**Dependence of the volume per atom of MoB (I4_1/amd) on biaxial strain in the (100) plane**

The aim is the biaxial strain in the (100) plane giving MoB (I4_1/amd) a volume per atom of 10.57 Å³, within 0.02 Å³, found by PET-OMAD-S calculations in UPET. The computed data cover only the settings 0, +1, +2 and +3 %.

Run one, at +1 %, gives 10.29 Å³. The value so far is too low. Since stretching a crystal usually gives it more volume, the next run uses +2 %, which gives 10.42 Å³.

A straight line through the last two runs reaches the target at about +3.2 %, and the nearest available setting, +3 %, gives 10.56 Å³. As this lies within the tolerance, no further runs are needed. The search took three runs.